Finding the thickness of a film with (10-10) faces at which AlAs (wurtzite) reaches a set mean nearest-neighbour distance

The question is at which thickness of a film with (10-10) faces the mean nearest-neighbour distance of AlAs (wurtzite) comes to 2.4486 Å, within 0.0020 Å. The runs use PBE in the unnamed code. Only the settings 6.9, 10.4, 13.9 and 17.4 Å can be computed.

At 17.4 Å, the first run gives 2.4549 Å. Run 1 was at an end of the available range. The value was too high. The search continues on the one remaining side. Setting 13.9 Å gives 2.4492 Å. The result is close enough to the target. No further run is needed.